Tuning the isotopically pure lattice thermal conductivity at 300 K of Ca2PI (R-3m) through the pressure

We want the pressure at which Ca2PI (R-3m) has an isotopically pure lattice thermal conductivity at 300 K of 3.2 W/(m K), give or take 0.2 W/(m K). To find it we run PET-OMat-S calculations with UPET 0.3.1. Now, runs can be done at 0, 2, 4 and 8 GPa, but not at any other setting.

Our opening run at 0 GPa yields 2.3 W/(m K).

An extreme setting was tried first, and its value is too low. The search therefore moves to the remaining side, starting with 2 GPa, which yields 3.3 W/(m K).

So we have hit the target of 3.2 W/(m K) within the tolerance, and it took two runs in total.

Exactly 3.2 W/(m K) would come at about 1.80 GPa, interpolating between the runs.